## Finding the strain along [0001] under uniaxial stress at which SiC (wurtzite) reaches a given volume per atom

Using LAMMPS and Tersoff, we sought the strain along [0001] under uniaxial stress at which the volume per atom of SiC (wurtzite) comes to 10.160 Å³, with a tolerance of 0.030 Å³. We can run at -3, -1.5, 0, +1.5 and +3 % and at no other setting.

At 0 %, the starting value is 10.085 Å³. With the value too low and given that stretching a crystal usually gives it more volume, the search continues at +1.5 %: 10.212 Å³. The search ends without a match. The target, 10.160 Å³, lies between the results for the neighbouring settings 0 % and +1.5 %, yet both miss it by more than the tolerance. +1.5 % comes closest, at 10.212 Å³. Linear interpolation puts the target near +0.9 %.